The task: among 13 crystals that contain aluminium, find a crystal with a formation energy of -0.984 eV/atom, within 0.040 eV/atom. VASP with r2SCAN calculates one candidate after another.

The table below lists the mean nearest-neighbour distance of every candidate, taken from earlier calculations.

| candidate | structure | mean nearest-neighbour distance (Å) |
|---|---|---|
| AlInS3 | Cm | 2.37 |
| GaAlAs2 | Pmn2_1 | 2.45 |
| AlGaAg2Te4 | Pc | 2.67 |
| AlGa3Se6 | R3 | 2.53 |
| AlInPO5 | P1 | 1.68 |
| Al2Sn | I4/mmm | 2.87 |
| AlIn4As5 | I-4m2 | 2.59 |
| Al5In3N8 | P3m1 | 1.94 |
| LuYAl4C4 | P4/m | 2.08 |
| Nb3Al2W3 | R32 | 2.61 |
| ZrTiAl6 | P4/nmm | 2.78 |
| Ti2AlCu | I4/mmm | 2.77 |
| AlGaIn6S8 | Amm2 | 2.48 |

Earlier results for crystals that contain aluminium guide the search. In these crystals, the formation energy is mostly higher when the mean nearest-neighbour distance is larger.

1. The first candidate, ZrTiAl6, gives -0.484 eV/atom.
2. Since the value is too high, we choose AlGa3Se6, with a smaller mean nearest-neighbour distance of 2.53 Å. The calculation gives -0.592 eV/atom.
3. The result lies above the target. We therefore turn to AlInS3, whose mean nearest-neighbour distance of 2.37 Å is smaller, and obtain -0.954 eV/atom.

This value meets the target of -0.984 eV/atom, so the search has found its crystal.